The question is this. At what share of F replaced by H does the bulk modulus of NaF (rock salt) reach 41 GPa, within 1 GPa? We answer it with PW91 calculations in GPAW 26.7.0. Runs are only possible at 0, 25, 50, 75 and 100 %.

The first run is at 100 %. It gives 23 GPa. The first setting was the outermost one available. Its value was too low. So the remaining choices all lie on one side. We try 75 % next and obtain 28 GPa. On a straight line through the last two results, the target lies at about 10 %. At 0 %, the nearest available setting, we get 48 GPa. A linear estimate from the last two points puts the target near 26 %. We run at 25 %, the closest setting on offer, and get 41 GPa. This is within the tolerance, so the search ends.

All of these runs are collected in the following table. They appear in the order they were carried out.

```
share replaced (%),bulk modulus (GPa)
100,23
75,28
0,48
25,41
```